To identify the biaxial strain in the (11-20) plane giving a volume per atom of 7.94 Å³ (tolerance 0.01 Å³) for FeBC (P6_3mc), we performed PBE calculations in VASP 6.6.1 at several settings. Runs are available at -1, -0.5, 0, +0.5 and +1 % and at no other settings.

The first run, at 0 %, gives 8.01 Å³. Because stretching a crystal usually gives it more volume, a result that is too high points towards -1 %. The calculation at that setting gives 7.87 Å³.

From the last two runs, a linear estimate puts the target at approximately -0.50 %. At -0.5 %, the closest available setting, the value is 7.94 Å³. With the target of 7.94 Å³ now matched within the tolerance, the search ends after three runs.